Which biaxial strain in the (0001) plane gives CdSe (wurtzite) a strain normal to the plane of 1.6 %, to within 0.2 %? PW91 runs in SIESTA settle this. Runs are possible only at the following settings: -1.6, -0.8, +0.8 and +1.6 %.

The first run, at +1.6 %, gives −1.6 %. So far the value is too low, and a crystal that is stretched in a plane usually gets thinner across it. Hence the next run uses −0.8 %. Result: 0.8 %. The last two runs give a linear estimate of about −1.60 %. At −1.6 %, the nearest available setting, the result is 1.6 %. That is within the tolerance. The search stops here, after three runs.